# Searching crystals of space group P-6m2 for a target density

This search asks which of 11 crystals of space group P-6m2 has a density of 7.7 g/cm³ to within 0.3 g/cm³. Candidates are calculated one by one with MACE-MPA-0, using MACE.

The mean atomic mass is already known for every candidate and is listed below.

```
candidate   mean atomic mass (u)
TiGeO4                     30.75
La2Be3As4                  67.17
CsRbMg2Cl6                 47.97
HfTaC2                     95.87
TiWSi2                     71.97
Mn2PCl                     44.08
NiCu5                      62.74
Ca3TiAs2C                  47.14
Li6CO                       8.71
Al3Cu3Pt2                  82.72
NaLiS2                     23.51
```

Among crystals of space group P-6m2, a higher mean atomic mass has in earlier results mostly gone with a higher density, and we use this to pick the next candidate.

First we calculate CsRbMg2Cl6 and obtain 2.7 g/cm³. We need a higher value, so we choose Al3Cu3Pt2 with its higher mean atomic mass of 82.72 u. It gives 9.2 g/cm³. A straight line through the last two results puts the target at a mean atomic mass of about 74.70 u. Of the crystals left, TiWSi2 comes nearest, at 71.97 u, and gives 8.2 g/cm³. A straight line through the last two points reaches the target at a mean atomic mass near 66.60 u. The best match left is La2Be3As4, with a mean atomic mass of 67.17 u, which gives 4.6 g/cm³. To sum up the search: to reach 7.7 g/cm³, the wanted crystal would need a mean atomic mass somewhere between 67.17 u and 71.97 u. This follows from the rule we used and from the results we already have. Among the candidates not yet tried, none has a mean atomic mass in that range, so we end the search here. The best we reached was 8.2 g/cm³, for TiWSi2.